We want the biaxial strain in the (001) plane at which SiO2 (rutile) has a minimum direct gap of 5.10 eV, give or take 0.01 eV. To find it we run PBE calculations with VASP 6.6.1. Keep in mind, though, that runs are possible at -1.5, -1, -0.5 and 0 % and nowhere in between.

Beginning at 0 %, the result is 5.01 eV. An extreme setting was tried first, and its value is too low. The search therefore moves to the remaining side, starting with -1 %, which yields 5.17 eV. Drawing a straight line through the last two points puts the target near -0.56 %, so we go to -0.5 %, the closest available setting, and get 5.09 eV. This lands close enough to 5.10 eV, so we are done after three runs.

If you want the whole sequence at a glance, every run so far is in the table below, in the order it was made.

| strain (%) | minimum direct gap (eV) |
|---|---|
| 0 | 5.01 |
| -1 | 5.17 |
| -0.5 | 5.09 |